Finding the biaxial strain in the (001) plane that gives InHO2 (Pmn2_1) its wanted density

At which biaxial strain in the (001) plane does the density of InHO2 (Pmn2_1) reach 6.239 g/cm³, within 0.010 g/cm³? Calculations with r2SCAN+D4 in VASP 6.6.1 answer this. Only the settings -3.6, -2.4, -1.2 and 0 % are available for a run, and the search stays within them.

We start at 0 % and obtain 6.157 g/cm³.

At this point the value is too low. The next run uses −2.4 %, because stretching a crystal usually lowers its density, and it gives 6.334 g/cm³.

From a straight line through the last two points, the target lies at about −1.1 %. The nearest setting, −1.2 %, gives 6.244 g/cm³.

This lies within the tolerance, so the search stops after three runs.